Finding a wanted transverse speed of sound among crystals that contain copper

The aim is to find, among 11 crystals that contain copper, a crystal whose transverse speed of sound is 1.194 km/s within 0.060 km/s. We use PET-OMat-S in UPET and calculate one candidate at a time. For guidance, the table below gives the known mean atomic mass of each candidate.

\begin{tabular}{lrr}
\hline
candidate & structure & mean atomic mass (u) \\
\hline
HfCuSn & P-62m & 120.2 \\
Al2NiCu & P4/mmm & 44.1 \\
Li2CuWMoO8 & P1 & 37.3 \\
InCu6Bi & Pmm2 & 88.1 \\
CuPdP & P-62m & 67.0 \\
CuAgSnBi & Pmm2 & 124.8 \\
CoNi2Cu4Ir & Pm & 77.8 \\
TiCuAg & P3m1 & 73.1 \\
AlCoCu & Imma & 49.8 \\
La2CuPd & P4/mmm & 111.9 \\
VCu4O4 & I-4 & 41.0 \\
\hline
\end{tabular}

Earlier results for crystals that contain copper show that those with a higher mean atomic mass mostly have a lower transverse speed of sound. This guides the choice of candidates. The first candidate is VCu4O4, and its transverse speed of sound comes out as 2.009 km/s. The result is above the target. Next is TiCuAg, with a higher mean atomic mass of 73.1 u, which gives 2.043 km/s. This goes against the rule of thumb, since TiCuAg moved away from the target. The mean atomic mass is clearly not the only factor, and the search goes on. Since the value is too high, we move to La2CuPd, which has a higher mean atomic mass (111.9 u). The result is 1.273 km/s. A straight line through the last two points reaches the target at a mean atomic mass near 115.9 u. The best match left is HfCuSn, with a mean atomic mass of 120.2 u, which gives 2.154 km/s. With HfCuSn, we moved away from the target, which the rule of thumb did not predict. The mean atomic mass alone does not decide the outcome. The search continues. We need a lower value, so we choose CuAgSnBi with its higher mean atomic mass of 124.8 u. It gives 1.184 km/s. This is the crystal we were after, which ends the search after five runs.